### Selecting one of the crystals of space group Imm2 by its Debye temperature

Among 9 crystals of space group Imm2, one was sought whose Debye temperature came to 345 K, to within 8 K. The candidates were calculated one by one with MACE-MPA-0, using MACE. The mean nearest-neighbour distance of each candidate was known from earlier calculations and is listed in the following table.

```
candidate   mean nearest-neighbour distance (Å)
Cd2MoC2                                  2.1806
In4AgAu3O8                               2.1149
ZnCdNiO3                                 2.0411
MgZn4O5                                  1.9972
TiNbP2                                   2.4916
CdHg2S3                                  2.5843
CeZnCu                                   2.7517
NaLi3Cu4O4                               1.9309
Zn4CuO5                                  1.9930
```

Among crystals of space group Imm2, a larger mean nearest-neighbour distance had mostly gone with a lower Debye temperature in earlier results. The choice of candidates followed this trend.

1. The search began with In4AgAu3O8, which gave 274 K.
2. This was too low, so a crystal with a smaller mean nearest-neighbour distance was taken next: NaLi3Cu4O4, whose mean nearest-neighbour distance was 1.9309 Å. It gave 380 K.
3. By a linear estimate through the last two results, the target lay at a mean nearest-neighbour distance of about 1.9917 Å. Of those not yet calculated, Zn4CuO5, at 1.9930 Å, came closest. It gave 348 K.

With this, the crystal in question had been found, and the search concluded.